## Dependence of the band gap of BaSrHf2O6 (Pmm2) on strain along [001] under uniaxial stress

This section determines the strain along [001] under uniaxial stress for which the band gap of BaSrHf2O6 (Pmm2) is 3.548 eV within 0.005 eV. All runs use PBE in VASP. Runs are available at 0, +1.2, +2.4 and +3.6 % and at no intermediate or further settings.

At 0 %, the first calculation gives 3.627 eV. With the first run at the edge of the range giving too high a value, the search could only move in one direction. +2.4 % was therefore used next and gave 3.548 eV. This is sufficiently close to the target of 3.548 eV, so the search ends after two runs.